The aim is to find the strain along [0001] under uniaxial stress at which the transverse strain of LuSc2AlO6 (P-6m2) reaches 0.78 %, within 0.07 %. Calculations with PET-OMat-S in UPET are used to answer this. Calculations are available only at the settings -3, -1.5, +1.5 and +3 %.

Starting at +1.5 %, the calculation produces −0.36 %.
It is established that a crystal that is stretched in one direction usually shrinks across it. Since the value so far is too low, the search moved to −1.5 %, where the calculation gave 0.38 %.
A straight line fitted to the previous two runs crosses the target at about −3.1 %. The next calculation uses the closest available setting, −3 %, and yields 0.80 %.
Since this value is within the tolerance of the target value, no further runs are needed.